Locating the strain along [11-20] under uniaxial stress at which TiSi3C4 (P3m1) attains a required minimum direct gap

The aim here is to find the strain along [11-20] under uniaxial stress for which TiSi3C4 (P3m1) has a minimum direct gap of 0.704 eV, to within 0.020 eV. Calculations were carried out with tblite at the GFN1-xTB level. Runs are available at -4.5, -3, -1.5 and 0 % and at no other settings.

A calculation at 0 % gives a value of 0.840 eV.

Since the first run was made at an extreme setting and the value obtained was too high, the remaining settings all lie on one side. Of these, -3 % is the next, and it gives 0.764 eV.

A linear estimate based on the last two points places the target near -5.4 %. We therefore ran at -4.5 %, the closest setting available, and obtained 0.648 eV.

No available setting meets the tolerance. The target, 0.704 eV, lies between the results for the neighbouring settings -4.5 % and -3 %, of which -4.5 % comes closer, at 0.648 eV. Interpolating linearly between them places the target at approximately -3.8 %.